# Search over strain along [001] under uniaxial stress for a target maximum zone-centre phonon frequency without LO shift in Co2SiGe (P2_1)

At which strain along [001] under uniaxial stress does the maximum zone-centre phonon frequency without LO shift of Co2SiGe (P2_1) come to 418.1 cm⁻¹, within 0.6 cm⁻¹? Calculations with r2SCAN in the unnamed plane-wave code are used to answer this. Only the settings -1.2, 0, +1.2 and +2.4 % were available for the runs.

A first run is made at 0 % and gives 424.1 cm⁻¹. Since the value is above the target and a single run gives no direction, a second run follows at +1.2 %, giving 420.4 cm⁻¹. Linear estimation from the last two runs gives about +1.9 %. At +2.4 %, the closest setting available, the result is 418.0 cm⁻¹. That result lies close enough to 418.1 cm⁻¹, so no further run is needed.